We look for a crystal with a density of states near the Fermi level of 0.31 states/eV per atom, allowing 0.01 states/eV per atom, among 11 crystals of space group Immm that contain nitrogen. One candidate at a time is calculated with PBEsol in GPAW 26.7.0. The following table collects the volume per atom of the candidates from earlier calculations.

```
candidate	volume per atom (Å³)
Zr2Nb3CN4	11.1
Zr2HfN3	11.6
HfMo2N3	10.6
Hf2NbN3	11.1
Hf2TiN3	10.8
Zr2Ti2NbN5	10.6
Hf2Nb3CN4	11.0
Ti3V2N5	9.0
Ti2CrN3	9.0
Ti2NbN3	9.7
Ti2Nb3CN4	10.1
```

To choose among the candidates, we use what earlier results for crystals of space group Immm that contain nitrogen show: a larger volume per atom mostly comes with a lower density of states near the Fermi level.

The first candidate is HfMo2N3, with a density of states near the Fermi level of 0.47 states/eV per atom. Because this is too high, we try Zr2HfN3, which has a larger volume per atom (11.6 Å³), and obtain 0.32 states/eV per atom. This crystal is the one that was looked for, so the search ends here.